### Share of N replaced by C as a route to a target density in ZrHf4N5 (Immm)

The share of N replaced by C is varied until the density of ZrHf4N5 (Immm) comes to 11.623 g/cm³, within 0.050 g/cm³. The runs use PBEsol in Quantum ESPRESSO. Only 0, 20, 80 and 100 % are possible as settings for the runs.

The search starts at 0 %. The result is 12.690 g/cm³. The result of the first run, taken at an end of the available settings, is too high. This leaves the settings on one side only. With 20 %, the calculation gives 12.459 g/cm³. A straight line through the last two points crosses the target at about 92 %. Of the available settings, 100 % is nearest. It gives 11.647 g/cm³. This result is close enough to the target, so no further run is needed.

Below is a summary of all the runs, kept in the order in which they were done.

```
share replaced (%)  density (g/cm³)
0                            12.690
20                           12.459
100                          11.647
```